Finding the pressure at which MnGa2SiO6 (P-6m2) reaches a target lattice parameter a

The goal is to find the pressure that brings the lattice parameter a of MnGa2SiO6 (P-6m2) to 3.139 Å, with a tolerance of 0.002 Å. Each run is a PBEsol calculation in VASP. The settings you can choose from are 0, 3, 6 and 9 GPa, and nothing in between can be run.

Starting at 0 GPa, we obtain 3.153 Å. At this point the result is too high, and pressure usually shortens the lattice parameters. The search therefore continues with 6 GPa, which yields 3.125 Å. The linear estimate from the last two runs is about 3.0 GPa. Of the available settings, 3 GPa is nearest. It gives 3.138 Å. We are within the tolerance now, so the search stops here after three runs.